# Search among crystals of space group Cm that contain germanium for a given density

Aim: find which of 10 crystals of space group Cm that contain germanium has a density of 11.16 g/cm³, within 0.20 g/cm³. The density is calculated with LDA in VASP, one candidate at a time. For every candidate, the mean atomic mass is known in advance. It is listed below.

```
candidate      mean atomic mass (u)
Sc2GeSnO7                      35.7
Si2GeSn                        61.9
TaSiGe                         93.9
Sc2HfGeO7                      41.2
Si3Ge2Sn3PbC3                  69.1
Ge2Sb2SeS4                     66.2
WSiGe                          94.9
Ge2BiSbTe5                    123.8
GePbS3                         75.2
In2Cd3GeO8                     54.8
```

The choice uses a trend seen before in crystals of space group Cm that contain germanium. Crystals of this kind with a higher mean atomic mass mostly have a higher density. The search starts with TaSiGe. Result: 10.44 g/cm³. The result is too low. Next is a crystal with a higher mean atomic mass: WSiGe, with 94.9 u. It gives 11.28 g/cm³. It meets the target of 11.16 g/cm³ within the tolerance. The search stops after two runs.